Here the task is to find the biaxial strain in the (110) plane that brings the Fermi velocity of TiNiSi2 (P4/mmm) to 4.089 ×10⁵ m/s, with a tolerance of 0.006 ×10⁵ m/s. The runs are done with PBEsol in VASP. My calculations are limited to the following settings: -1.5, -0.75, 0, +0.75 and +1.5 %.

At 0 % I obtain 4.077 ×10⁵ m/s. The value is too low. With only one run I cannot yet tell in which direction to move, so I make a second run at −0.75 %, which gives 4.108 ×10⁵ m/s. I cannot reach 4.089 ×10⁵ m/s with the settings available. The neighbours −0.75 % and 0 % bracket it without either being within the tolerance. My best choice is 0 %, with 4.077 ×10⁵ m/s, and a straight line between the two results suggests about −0.29 %.